The aim is to find, among 13 crystals that contain palladium, one with a net spin moment per atom of 0.509 μB to within 0.070 μB. Each candidate was calculated in turn with revPBE in FLEUR MaX-R8.1. All structures were relaxed with PBE before these calculations.

The table gives the density of states near the Fermi level of each candidate, taken from earlier calculations.

```
candidate              DOS within 0.2 eV of the Fermi level (states/eV per atom)
NiPd (R-3m)                                                                 1.59
Fe3Co2Pd (Cmmm)                                                             0.94
FePd (CsCl type)                                                            1.37
Mn3NiPdPt (Pmm2)                                                            0.46
Mn2CoPd (P4/mmm)                                                            0.46
MnPdSb (half-Heusler)                                                       0.31
NiPdPt2 (Pmmm)                                                              1.52
Ni2Pd (CdI2 type)                                                           1.65
Mn2PdRh (P4/mmm)                                                            0.54
CoNi2Pd (F-43m)                                                             1.21
Co5Pd3 (P-6m2)                                                              1.05
Fe3NiPdPt (Pmm2)                                                            0.59
MnFePd6 (P4/mmm)                                                            0.72
```

Earlier results for crystals that contain palladium suggest that the net spin moment per atom is mostly smaller where the density of states near the Fermi level is higher, and the search uses this as a guide.

First up is Mn2PdRh: its net spin moment per atom comes out at 2.233 μB.

Above the target, hence a higher density of states near the Fermi level: Ni2Pd, with 1.65 states/eV per atom, gives 0.560 μB.

This crystal matches the target of 0.509 μB, and the search stops.